## Tuning the density of RbZnF3 (cubic perovskite) through the biaxial strain in the (111) plane

Which biaxial strain in the (111) plane gives RbZnF3 (cubic perovskite) a density of 4.619 g/cm³? A result within 0.004 g/cm³ counts as a hit. Runs are made with PBE in CP2K 2026.2. Only a fixed set of settings is available. These are 0, +0.5, +1 and +1.5 %.

The first setting tried is 0 %. It yields 4.650 g/cm³. Our value is too high. It is known that stretching a crystal usually lowers its density. This points to +1 % as the next setting. With +1 %, the value is 4.592 g/cm³. Draw a straight line through the last two results. It meets the target near +0.53 %. The closest setting we can use is +0.5 %, which gives 4.621 g/cm³. The result agrees with 4.619 g/cm³ within the tolerance. The search ends after three runs.

The following table summarizes each run from the steps above. Rows appear in the order of the calculations.

| strain (%) | density (g/cm³) |
|---|---|
| 0 | 4.650 |
| 1 | 4.592 |
| 0.5 | 4.621 |